### Determination of the biaxial strain in the (001) plane at which Si3GeO8 (Immm) attains a target band gap

The aim was to find the biaxial strain in the (001) plane for which the band gap of Si3GeO8 (Immm) equals 5.72 eV to within 0.03 eV. To this end, HSE06@PBE calculations were run with GPAW 26.7.0. The crystal structures had been relaxed beforehand with PBEsol. Runs are available at 0, +0.75, +1.5 and +2.25 % only.

The starting point was 0 %, for which 5.87 eV was found. A value above the target was obtained in the first run, which used a setting at one end of the range. The search is therefore continued on the one remaining side, with +0.75 %. The result is 5.70 eV. The target of 5.72 eV is thus met within the tolerance, and the search is ended after two runs. By interpolation between the runs, exactly 5.72 eV would be reached at about +0.662 %.